Consider Ba2TaRuO6 (P4/mmm). Calculations with PBEsol in SIESTA 5.4.2 are used to find the biaxial strain in the (001) plane at which its volume per atom equals 13.78 Å³, to within 0.03 Å³. The setting cannot be varied freely here, because results can be obtained at 0, +1, +2 and +3 % and at no other values.

We begin at 0 % and obtain 13.18 Å³.
At this stage the value is too low. It is known that stretching a crystal usually gives it more volume, and so the setting +2 % should bring the value closer to the target. The run gives 13.59 Å³.
From a linear estimate through the last two runs, the target should lie near +2.9 %. The closest setting on offer is +3 %, which gives 13.80 Å³.
Since this is close enough to the target of 13.78 Å³, no further runs are needed.